## Search among crystals that contain boron for a target shear modulus

We set out to find which of 10 crystals that contain boron has a shear modulus of 47.68 GPa, within 3.00 GPa, calculating the shear modulus with PET-OMat-S in UPET for one candidate at a time.

The volume per atom of each candidate is known from earlier calculations and is listed in the table below.

| candidate | structure | volume per atom (Å³) |
|---|---|---|
| NbAlB4 | Pmmm | 8.96 |
| Fe3CoB4 | C222 | 7.94 |
| FeCoB | Ima2 | 8.87 |
| GaB3Sb4 | Amm2 | 21.11 |
| In3B2As5 | R3m | 22.98 |
| Sc3Al3Ga2In3BN12 | P3 | 12.56 |
| Al2InB3As6 | Cm | 19.52 |
| Li3Ti2Ir3B | R3m | 12.93 |
| MnCrFe8Si2B4 | I4/m | 9.77 |
| NdB6 | Pm-3m | 10.09 |

The selection was guided by the trend seen earlier for crystals that contain boron, in which a larger volume per atom mostly comes with a lower shear modulus. The search opened with Sc3Al3Ga2In3BN12, which gave 70.39 GPa. That was higher than wanted, so the search continued with Li3Ti2Ir3B, which has a larger volume per atom at 12.93 Å³. Its result was 56.63 GPa. With the value above the target, we moved to Al2InB3As6, whose volume per atom of 19.52 Å³ is larger, and found 48.09 GPa. This brought the search to an end after three runs: Al2InB3As6 gives 48.09 GPa, as close to 47.68 GPa as required.